Calculations with PBEsol, performed in Quantum ESPRESSO, were used to establish at which strain along [110] under uniaxial stress the volume per atom of ScN (rock salt) came to 11.047 Å³ within a tolerance of 0.020 Å³. The calculations were restricted to -2.4, -1.2, 0, +1.2 and +2.4 %, and no other settings were available.

The first run, at 0 %, gave 11.127 Å³. The current value was too high, and because stretching a crystal usually gives it more volume, the search turned to the side this implied. At -2.4 % the result was 10.959 Å³. The last two results, joined by a straight line, pointed to roughly -1.1 %. Since -1.2 % was the nearest available setting, the run was made there, giving 11.043 Å³. The value was within the tolerance, so the search concluded after three runs.